The target was a band gap of 1.39 eV, within 0.10 eV, among 12 crystals that contain oxygen. Calculations used PBE in CP2K, one candidate at a time. Earlier calculations had already given the formation energy for every candidate. These values are shown in the table.

```
candidate	formation energy (eV/atom)
MgTiB2O6 (R-3)	-2.6343
YCr2BiO6 (R3)	-2.0778
ZrTiGe2O6 (R3m)	-2.2957
Na2HgGeO4 (Pmm2)	-1.0591
ScGaIn2O6 (R-3)	-2.0455
V3RuO6 (R3m)	-1.6479
Hf2TiO6 (Immm)	-3.2565
Zn2Al3InO8 (Cm)	-2.2432
NbSi2BiO8 (I-4m2)	-2.2176
TaOsAs2O8 (I-4)	-1.2252
HfSiGe2O8 (P3)	-2.1933
Al4BiAs3O12 (R3m)	-1.9478
```

The search drew on earlier results for crystals that contain oxygen, in which a higher formation energy mostly coincided with a smaller band gap. The search began with HfSiGe2O8, which gave 4.16 eV. Too high. A higher formation energy was sought, and TaOsAs2O8, at -1.2252 eV/atom, gave 0.00 eV. A linear estimate from the last two results placed the target near a formation energy of -1.5487 eV/atom. The closest candidate left was V3RuO6, at -1.6479 eV/atom, which gave 0.00 eV. The result lay below the target. The next candidate, YCr2BiO6, had a lower formation energy (-2.0778 eV/atom) and gave 1.01 eV. After four runs, no crystal was found. The results and the search rule placed the formation energy of the wanted crystal between -2.1933 eV/atom and -2.0778 eV/atom, and none of the remaining candidates lay in that interval. The nearest value came from YCr2BiO6, with 1.01 eV.